This section describes how I searched for the thickness of a film with (001) faces at which the band gap of AgCl (rock salt) equals 3.63 eV within 0.02 eV, with calculations at the PBE0@PBE level in GPAW 26.7.0. Prior to these calculations, the crystal structures were relaxed with r2SCAN. Only 5.5, 11.1, 16.6 and 22.2 Å can be used as settings.

At 16.6 Å, the first calculation yields 3.25 eV.

The value is too low. Since one run alone does not indicate the direction, I tried 11.1 Å next and obtained 3.36 eV.

The change was in the right direction but too small. Going further, to 5.5 Å, gives 3.62 eV.

This is within the tolerance of the target, so I stopped the search here.